I looked for the pressure at which ZrNb5N6 (Cmmm) has a change in volume per atom of -4.6 %, within 0.2 %. The runs used PET-MAD-S 1.6 in UPET. Keep in mind that the settings are limited to 3, 6, 9 and 12 GPa.

I started at 6 GPa. That gave -2.4 %. That is too high. One run doesn't tell which way to go, so I ran a second one at 9 GPa. It gave -3.4 %.

A straight line through the two latest results hits the target near 12.6 GPa. The nearest setting is 12 GPa, and there the result was -4.5 %. This lies within the tolerance of the target. The search took three runs.